In this example we ask which of 8 crystals that contain phosphorus has an estimated Vickers hardness of 5.34 GPa, within 0.20 GPa. The estimated Vickers hardness is calculated for one candidate at a time, using PET-MAD-S 1.6 in UPET.

Earlier calculations have already given the formation energy of every candidate. These values are collected in the following table.

| candidate | structure | formation energy (eV/atom) |
|---|---|---|
| Al2Ga4AsP5 | Pmm2 | -0.5716 |
| In5As2P3 | C2 | -0.3757 |
| Ga4SbP3 | P-43m | -0.3842 |
| Al3GaB2P6 | Cm | -0.4096 |
| Ga4SbAsP2 | Pmm2 | -0.3831 |
| Al2GaP2N | P3m1 | -0.5792 |
| Al2PN | Cm | -0.9806 |
| In2AsP | C2 | -0.3739 |

Earlier results for crystals that contain phosphorus show that those with a higher formation energy mostly have a lower estimated Vickers hardness. We use this trend to guide our choice.

A first calculation is made for Ga4SbAsP2. The result is 6.21 GPa.

We are above the target, so we look for a higher formation energy. The choice falls on In2AsP, with -0.3739 eV/atom, which gives 4.04 GPa.

We are below the target, so we look for a lower formation energy. The choice falls on In5As2P3, with -0.3757 eV/atom, which gives 4.15 GPa.

After three runs, the search can be brought to a close. The results so far, read together with the guiding rule, place the formation energy of the wanted crystal between -0.3831 eV/atom and -0.3757 eV/atom. None of the candidates not yet tried lies in this interval. The nearest value obtained was that of Ga4SbAsP2, at 6.21 GPa.